## Dependence of the density of NbWMoSi6 (Imm2) on pressure

The question is at which pressure the density of NbWMoSi6 (Imm2) reaches 7.40 g/cm³, within 0.01 g/cm³. Calculations with PBE in CP2K answer it. Calculations are available only at 0, 2, 4 and 8 GPa, so the answer must be chosen from these settings.

The search begins at 0 GPa with a value of 7.13 g/cm³.

The value so far is too low. Since pressure raises the density, the next run uses 2 GPa, which gives 7.20 g/cm³.

A linear estimate places the target at about 7.7 GPa. At 8 GPa, the nearest available setting, the result is 7.40 g/cm³.

With this result inside the tolerance, the search stops.